The aim is to find the biaxial strain in the (0001) plane at which the minimum direct gap of WMoTe2Se2 (P-6m2) reaches 0.48 eV, to within 0.01 eV. This is determined from calculations with LDA (VWN) in FLEUR MaX-R8.1. All structures used here had previously been relaxed with r2SCAN+D3(BJ). Calculations are available only at -0.5, 0, +0.5 and +1 %.

Starting at +0.5 %, the result is 0.38 eV. The value is below the target. One run alone does not indicate the direction, so a second is made at +1 %, giving 0.33 eV. A linear estimate from the last two runs puts the target at roughly −0.50 %. The closest setting available is −0.5 %, and it gives 0.49 eV. The run at −0.5 % gives 0.49 eV, which meets the target of 0.48 eV. This took three runs in all.